### Finding a crystal with a given formation energy among crystals that contain strontium

Our task is to find, among 15 crystals that contain strontium, a crystal with a formation energy of −2.397 eV/atom, within 0.100 eV/atom. Each candidate is calculated in turn with MACE-MPA-0, using MACE. From earlier calculations we already know the volume per atom of each candidate, as listed in the following table.

\begin{tabular}{lrr}
\hline
candidate & structure & volume per atom (Å³) \\
\hline
SrZn2As2 & P-3m1 & 23.04 \\
Sr2NbBiS6 & P4/mmm & 26.56 \\
Sr2CaTe3 & P-3m1 & 36.19 \\
SrGe2 & I4/mmm & 29.41 \\
Sr3TaNb2O9 & P-3m1 & 13.52 \\
BaSrSb2O6 & Cm & 15.42 \\
SrCdSn2O6 & R3 & 14.36 \\
BaSrTa2N2O4 & I-42m & 13.89 \\
BaSrZrSnO6 & P4/nmm & 14.70 \\
BaSrAu4O8 & I-4 & 15.36 \\
BaSrPb2O6 & Pmma & 15.90 \\
SrSi2 & P6/mmm & 22.96 \\
Sr3SO2 & P-3m1 & 20.71 \\
SrLaCuO4 & Cmmm & 13.50 \\
SrPd2SbAs & I4mm & 22.27 \\
\hline
\end{tabular}

For crystals that contain strontium, earlier results suggest that the volume per atom and the formation energy tend to rise together: a larger volume per atom mostly comes with a higher formation energy. This helps us choose among the candidates. Beginning with SrCdSn2O6, we find a formation energy of −1.981 eV/atom. This is too high, so a crystal with a smaller volume per atom is chosen next: SrLaCuO4, with a volume per atom of 13.50 Å³. It gives −2.386 eV/atom. That falls within the tolerance, so the search ends here with this crystal after two runs.